Calculations with CP2K 2026.2 at the LDA level were carried out candidate by candidate to find which of 12 crystals that contain cobalt has a Debye temperature of 605.09 K within 10.00 K. For each candidate, the table below gives the mean nearest-neighbour distance obtained in earlier calculations.

| candidate | mean nearest-neighbour distance (Å) |
|---|---|
| ZnCo3C (Pm-3m) | 1.98 |
| Al3CoCu (P3m1) | 2.39 |
| ZrTiCo2As2 (P-4m2) | 2.42 |
| ZrTiCo2Sb2 (P-4m2) | 2.54 |
| GaCo (CsCl type) | 2.44 |
| ZrCoAs (half-Heusler) | 2.48 |
| TiCoBi (half-Heusler) | 2.56 |
| CoBi (NiAs type) | 2.63 |
| CoGe (CsCl type) | 2.47 |
| Al2Co (antifluorite) | 2.40 |
| ZrTiCo2P2 (P-4m2) | 2.36 |
| CdCoSb2S2 (Pm) | 2.40 |

Since earlier results for crystals that contain cobalt show that a larger mean nearest-neighbour distance mostly goes with a lower Debye temperature, the candidates are chosen with this in mind. A first calculation for TiCoBi gives 312.03 K. Since the result falls short of the target, we moved to a smaller mean nearest-neighbour distance and calculated ZnCo3C (1.98 Å), obtaining 601.64 K. The search therefore ends with this crystal, which is the one that was sought.